Target: a Young's modulus of 47 GPa, within 1 GPa, among 10 crystals of space group P3m1 that contain sulfur. Calculations run one candidate at a time, with PBE+D3(BJ) in GPAW 26.7.0. The candidates, with formation energy as known from earlier calculations:

```
candidate   formation energy (eV/atom)
ZrHfSe2S2                      -1.5212
Hf4TeSe6S                      -1.3128
Mo4Te3Se4S                     -0.5453
ZrTiSe2S2                      -1.3744
Al4Te2SeS                      -0.4804
Ga4Te2SeS                      -0.4351
GaIn5Se5S                      -0.5086
Al2SeS                         -0.7788
In2SeS                         -0.5426
SnSeS                          -0.4529
```

Guide for the choice: in earlier results for crystals of space group P3m1 that contain sulfur, formation energy and Young's modulus mostly move in opposite directions, a higher formation energy with a lower Young's modulus.

First candidate: Mo4Te3Se4S, with a Young's modulus of 98 GPa. That is too high, so the next candidate should have a higher formation energy: Ga4Te2SeS, with -0.4351 eV/atom, which gives 44 GPa. Following a straight line through the last two results, a formation energy of about -0.4412 eV/atom should fit. SnSeS, with -0.4529 eV/atom, is the nearest remaining and gives 54 GPa. Search closed without a match. The results so far and the search rule put the wanted formation energy between -0.4529 eV/atom and -0.4351 eV/atom, but no untried candidate falls in that range. Closest: Ga4Te2SeS, at 44 GPa.